# How to screen crystals of three elements for a target transverse speed of sound

Here we look for a crystal with a transverse speed of sound of 1.7 km/s, within 0.2 km/s, among 9 crystals of three elements. One candidate at a time is calculated with PET-OMAD-S using UPET. Before starting, here is the mean atomic mass of each candidate, which is already known.

```
candidate	structure	mean atomic mass (u)
Ru3OsSi4	Im-3m	75.72
AlPS4	I-4	31.03
InAgSe2	R-3m	95.16
Mg7Te6Se	R-3m	72.48
Zn4Te3Se	P-43m	90.41
Sc2ZrB6	R-3m	27.33
Si7SnC8	F-43m	25.71
ScCo2Si2	I4/mmm	43.80
Au3Pd2Ir	C2/m	166.00
```

Since earlier results for crystals of three elements show that a higher mean atomic mass mostly comes with a lower transverse speed of sound, the mean atomic mass gives us a hint about where to look.

Starting with Mg7Te6Se, the calculation yields 2.5 km/s. That is too high, so next is a crystal with a higher mean atomic mass: InAgSe2, at 95.16 u. It gives 1.8 km/s. This is the crystal we were looking for, so the search is finished.